### Finding the pressure at which ZnO (wurtzite) reaches a target width of the top valence band

At which pressure does the width of the top valence band of ZnO (wurtzite) reach 2.01 eV, within 0.02 eV? Calculations with PBE in the unnamed plane-wave code are used to find it. No settings other than -2, -1, 0, 0.9, 2.1, 4.5, 9 and 22.5 GPa can be run.

Starting at 9 GPa gives 1.85 eV. This is under the target. A second point is needed to see which way to move, so the next run is at 0 GPa: 1.71 eV.

A linear estimate from the last two runs puts the target near 19.29 GPa. The next run is at 22.5 GPa, the closest setting available, and gives 2.01 eV. This matches the target within tolerance. Three runs in total.